We want the density of Hf2TiSe3S3 (Cm) to be 6.002 g/cm³, within 0.010 g/cm³, and vary the biaxial strain in the (001) plane to get there. The calculations use rev-vdW-DF2 in VASP 6.6.1. Possible runs are restricted to the settings -1.5, -0.75, 0, +0.75 and +1.5 %.

Run 1 is at -1.5 %. It gives 6.216 g/cm³. Current value: too high. Because stretching a crystal usually lowers its density, the search moves toward 0 %. Result: 6.074 g/cm³.

A straight line through the last two runs reaches the target at about +0.76 %. The nearest available setting is +0.75 %, which gives 6.004 g/cm³. Since this lies within the tolerance, the setting is accepted and the search ends.